Task: find the biaxial strain in the plane normal to [111] that gives C (diamond) a volume per atom of 5.58 Å³, within 0.01 Å³. The answer comes from LDA calculations done in the unnamed code. Only -0.83, -0.42, 0, +0.83 and +2.08 % are possible as settings for the runs.

At 0 %, the first value is 5.51 Å³. The current result is too low, and stretching a crystal usually gives it more volume. The search therefore continues with +2.08 %, which gives 5.72 Å³. A straight line through the last two points crosses the target at about +0.69 %. Of the available settings, +0.83 % is nearest. It gives 5.59 Å³. The target is met at +0.83 %, where the value is 5.59 Å³. The search needed three runs.